The biaxial strain in the (11-20) plane at which the volume per atom of Tl3AsS3 (R3m) equals 25.76 Å³, to within 0.01 Å³, is found by calculations in CP2K with PBEsol. Only the following settings are available for calculation: -2, -1, 0, +1 and +2 %.

A first calculation at -1 % returns 25.79 Å³.

The last result is too high, and stretching a crystal usually gives it more volume. Accordingly, -2 % is tried next. It yields 25.76 Å³. This meets the target 25.76 Å³ within the tolerance. The search ends, having taken two runs.